### Picking one of the crystals that contain lead by its minimum direct gap

We want to find, among 9 crystals that contain lead, one whose minimum direct gap is 0.86 eV to within 0.10 eV. Each candidate is calculated in turn with PBEsol in VASP. Earlier calculations already give the formation energy of each candidate, as listed in the table below.

| candidate | structure | formation energy (eV/atom) |
|---|---|---|
| Pb2TeSe | P3m1 | -0.2918 |
| ZrHfTiPb3O9 | P3m1 | -2.5410 |
| Ba2SnPbO6 | I4/m | -2.0756 |
| Ba3Nb4Pb3S16 | C2/m | -1.0315 |
| Sn2PbO3 | P2_1/m | -1.3050 |
| CaZr3Pb2O9 | P4mm | -2.8061 |
| TlPbI3 | cubic perovskite | -0.6275 |
| LuPb2SbO6 | P4/mmm | -1.7967 |
| Cd2SnPb2Se5 | R3m | -0.4868 |

The choice is guided by a pattern seen in earlier results for crystals that contain lead: a higher formation energy mostly comes with a smaller minimum direct gap.

The search begins with ZrHfTiPb3O9, at 2.79 eV. That is too high, so a crystal with a higher formation energy is next: TlPbI3, whose formation energy is -0.6275 eV/atom. It gives 1.08 eV. A straight line through the last two results puts the target at a formation energy of about -0.3813 eV/atom. Of the remaining candidates, Pb2TeSe comes nearest with -0.2918 eV/atom, and it gives 0.84 eV. That matches the target of 0.86 eV closely enough, and this crystal is the one the search was after.